## Selecting from crystals of space group P3m1 by volume per atom

Runs with r2SCAN+rVV10 in the unnamed plane-wave code are used to find a crystal with a volume per atom of 11.53 Å³, within 0.70 Å³. There are 13 crystals of space group P3m1 to choose from, and they are calculated one at a time.

The candidates and their known mean atomic mass are listed below.

```
candidate    mean atomic mass (u)
Ga5InN6                      45.6
YAlInN3                      45.5
Sn2PbSe2S                   105.8
Al2In4PN5                    51.2
BiSbTe2                     146.5
Mo4Te3Se4S                   92.9
In4TeSe2S                    97.1
TaSi3Ge2C2                   54.3
Ta2Re2Te7Se                 142.2
MgSiGe2O5                    30.8
AlGaBN3                      24.9
Ga3InTeSe3                   86.1
TiSnSeS3                     57.0
```

For crystals of space group P3m1, earlier results link mean atomic mass and volume per atom. A higher value of one mostly comes with a higher value of the other. The choice of candidates follows this.

Mo4Te3Se4S is calculated first. It gives 22.06 Å³. The value is above the target. The next candidate should have a lower mean atomic mass. YAlInN3 has 45.5 u, and it gives 11.77 Å³. This is within the tolerance. This crystal is the one sought.